A target volume per atom among crystals of four elements

The question now is which of 12 crystals of four elements has a volume per atom of 15.44 Å³, to within 0.90 Å³. I calculate the volume per atom with PET-OMat-S in UPET, one candidate at a time. What I have to start with is the mean atomic mass of each candidate, listed below.

<table>
<tr><th>candidate</th><th>structure</th><th>mean atomic mass (u)</th></tr>
<tr><td>NiCuAuPt</td><td>Pmm2</td><td>128.57</td></tr>
<tr><td>Rb2LuTlCl6</td><td>P4/mmm</td><td>76.30</td></tr>
<tr><td>YSc4B2N7</td><td>Cm</td><td>27.74</td></tr>
<tr><td>ZnPb2Te2S</td><td>P3m1</td><td>127.84</td></tr>
<tr><td>ScNi6Te2C2</td><td>Pm</td><td>61.49</td></tr>
<tr><td>CoNi3PdPt3</td><td>Pmm2</td><td>115.83</td></tr>
<tr><td>Sr2ZnOsO6</td><td>P4/mmm</td><td>52.68</td></tr>
<tr><td>NbPb2BiO6</td><td>P4/mmm</td><td>81.23</td></tr>
<tr><td>YAl2InN4</td><td>P-42m</td><td>39.21</td></tr>
<tr><td>TiNb2Cu6Pt</td><td>P4mm</td><td>81.00</td></tr>
<tr><td>Ni2Ru2Si3Ge</td><td>Pm</td><td>59.55</td></tr>
<tr><td>CrNiPdPt</td><td>Cmmm</td><td>103.05</td></tr>
</table>

For crystals of four elements, I know from earlier results that the volume per atom mostly rises with the mean atomic mass. Where I need a larger volume per atom, I pick a candidate whose mean atomic mass is higher. My first choice is TiNb2Cu6Pt, with a result of 13.99 Å³. The result is too low. The next candidate should have a higher mean atomic mass, so I take NbPb2BiO6, with 81.23 u, and obtain 15.75 Å³. That meets the target 15.44 Å³ within the tolerance, so the search ends with this crystal.